## Finding the biaxial strain in the (110) plane that gives Sc2CuAgCl8 (P-4) a wanted band gap

This entry determines, by PBE calculations in SIESTA 5.4.2, the biaxial strain in the (110) plane at which Sc2CuAgCl8 (P-4) attains a band gap of 2.263 eV within 0.006 eV. The structures used here had been relaxed beforehand with PBEsol, not with the method of the calculations themselves. For this question I am restricted to runs at 0, +1.5, +3 and +4.5 %.

Beginning with +1.5 %, I get 2.282 eV.

Too high. To find the direction I need a second point, and at +4.5 % I obtain 2.190 eV.

I choose +3 % next, a setting between +1.5 % and +4.5 %, whose results enclose the target. It yields 2.252 eV.

Since the settings +1.5 % and +3 % are adjacent and bracket 2.263 eV without either coming within the tolerance, no setting satisfies the target. I take +3 %, with 2.252 eV, as the closest result. Linear interpolation between the two suggests about +2.4 %.